**Finding the strain along [0001] under uniaxial stress that gives NiSb (NiAs type) a wanted density**

Question: at what strain along [0001] under uniaxial stress is the density of NiSb (NiAs type) equal to 8.23 g/cm³, within 0.01 g/cm³? Method: LAK calculations with VASP 6.6.1. Only the settings -2, -1, 0, +1 and +2 % are available for runs.

We start at 0 % and get 8.26 g/cm³. So far the result is too high. We know that stretching a crystal usually lowers its density, so we move to +2 % and get 8.18 g/cm³. A linear estimate from the last two runs points to about +0.7 %, so we run at +1 %, the closest setting, and get 8.23 g/cm³. The result is within the tolerance, so no more runs are needed. The search took three runs.